# Finding the biaxial strain in the (100) plane that gives TiNb4N5 (I4/mmm) a chosen density

Our task is to find the biaxial strain in the (100) plane that brings the density of TiNb4N5 (I4/mmm) to 7.72 g/cm³, within 0.01 g/cm³. Each trial is a calculation with PBE, run in the unnamed plane-wave code. The choice is restricted. Runs are possible at -0.5, 0, +0.5 and +1 %, and not at values in between.

A first calculation at 0 % gives 7.68 g/cm³. Here the result is too low. Since stretching a crystal usually lowers its density, we can tell where to look rather than guess. The next run uses -0.5 %, and it yields 7.72 g/cm³. At -0.5 % we obtain 7.72 g/cm³, and the target is met. In total the search took two runs.